TeSeO6 (R-3): finding the strain along [0001] under uniaxial stress for a given minimum direct gap

Search for the strain along [0001] under uniaxial stress that brings the minimum direct gap of TeSeO6 (R-3) to 1.01 eV, within 0.01 eV. The values are calculated with LDA in FLEUR MaX-R8.1. A relaxation with r2SCAN preceded these calculations. Runs can be made only at -1.2, 0, +1.2 and +2.4 %. Settings in between cannot be run.

First run: 0 %, giving 1.21 eV. A second run is needed to find the direction, since the value is too high. At +1.2 % it gives 1.11 eV. The last two runs define a straight line. It hits the target near +2.4 %. The run at +2.4 %, the nearest setting, gives 1.01 eV. The tolerance is met. The search stops here.